**Adjusting the pressure to obtain a chosen lattice parameter a for FeCo (Cmmm)**

This study searches for the pressure that brings the lattice parameter a of FeCo (Cmmm) to 2.7594 Å, to within 0.0020 Å, using PBEsol calculations in VASP. Only the settings 0, 2, 4, 6 and 8 GPa were available for the runs.

We start at 0 GPa, where the calculation yields 2.7774 Å. At this point the result is too high. It is known that pressure usually shortens the lattice parameters. This points the search toward 4 GPa, where the value is 2.7602 Å. This is within the tolerance of the target, so the search ends here.